Screening crystals of space group Imm2 that contain phosphorus for a target shear modulus

Which of 15 crystals of space group Imm2 that contain phosphorus reaches a shear modulus of 100.7 GPa, within 3.0 GPa? To answer this, I computed the shear modulus of one candidate at a time with MACE-MPA-0 in MACE 0.3.16. The following table gives the previously calculated formation energy for each candidate.

| candidate | formation energy (eV/atom) |
|---|---|
| GaIn2Sb2P | -0.14 |
| Ga3As2P | -0.38 |
| Ga3AsP2 | -0.41 |
| TiNbP2 | -1.06 |
| Al3In2As4P | -0.39 |
| Ga3BiAsP | -0.21 |
| B3SbP2 | -0.03 |
| Al3P2N | -0.79 |
| In3SbP2 | -0.18 |
| AlGaBP3 | -0.27 |
| Al3As2P | -0.54 |
| AlGaInP3 | -0.42 |
| Nb2AsP | -0.81 |
| In4BAsP4 | -0.03 |
| In3As2P | -0.25 |

The choice of candidates was guided by earlier results for crystals of space group Imm2 that contain phosphorus, in which a higher formation energy was mostly accompanied by a lower shear modulus.

The first candidate was Ga3As2P, for which I obtained a shear modulus of 39.7 GPa.

That is too low. Moving to a lower formation energy, I calculated TiNbP2, whose formation energy is -1.06 eV/atom, and found 100.1 GPa.

The crystal thus meets the criterion, and the search was complete after two runs.